A crystal with a set elastic constant C33 among crystals of space group P-4m2 that contain germanium

Among 9 crystals of space group P-4m2 that contain germanium, one with an elastic constant C33 of 136 GPa, within 6 GPa, is sought. Each candidate gets a separate LDA calculation in CP2K 2026.2.

The formation energy of every candidate is known from earlier calculations:

```json
[
  {"candidate": "Ge3C", "formation energy (eV/atom)": 0.5028},
  {"candidate": "SiGeS4", "formation energy (eV/atom)": -0.5644},
  {"candidate": "SiGe3", "formation energy (eV/atom)": 0.0114},
  {"candidate": "Si2GeC", "formation energy (eV/atom)": 0.3008},
  {"candidate": "SiGe2Pb", "formation energy (eV/atom)": 0.1776},
  {"candidate": "SiGeSn2", "formation energy (eV/atom)": 0.0954},
  {"candidate": "GePbC2", "formation energy (eV/atom)": 0.9743},
  {"candidate": "Ge3Sn", "formation energy (eV/atom)": 0.0491},
  {"candidate": "GeSn2C", "formation energy (eV/atom)": 0.6880}
]
```

In earlier results for crystals of space group P-4m2 that contain germanium, those with a higher formation energy mostly have a higher elastic constant C33. The choice of candidate follows this trend.

Candidate one is Si2GeC, at 243 GPa. Above the target. Next is SiGeS4, whose formation energy is lower at -0.5644 eV/atom, giving 35 GPa. Linear estimate: a formation energy of about -0.1443 eV/atom. Nearest remaining candidate: SiGe3, at 0.0114 eV/atom, giving 138 GPa. That matches the target of 136 GPa, so this is the crystal sought. The search ends after three runs.